Adjusting biaxial strain in the (0001) plane to reach a chosen density in TaNbC (P3m1)

This search looks for the biaxial strain in the (0001) plane at which TaNbC (P3m1) reaches a density of 11.376 g/cm³, within 0.020 g/cm³. I ran the calculations with PBEsol in GPAW 26.7.0. I can only run calculations at the following settings: -1.5, -0.75, 0, +0.75 and +1.5 %.

The first run, at 0 %, gave 11.549 g/cm³. At this point the result is too high. I know that stretching a crystal usually lowers its density, so the next setting to try is +0.75 %. It gave 11.425 g/cm³. That moved toward the target but fell short. Going further, to +1.5 %, gave 11.303 g/cm³. This search stops without a setting that meets the tolerance. The target of 11.376 g/cm³ falls between the results of the adjacent settings +0.75 % and +1.5 %, and neither is close enough. The best available is +0.75 %, which gave 11.425 g/cm³. A linear estimate between them places the target at about +1.05 %.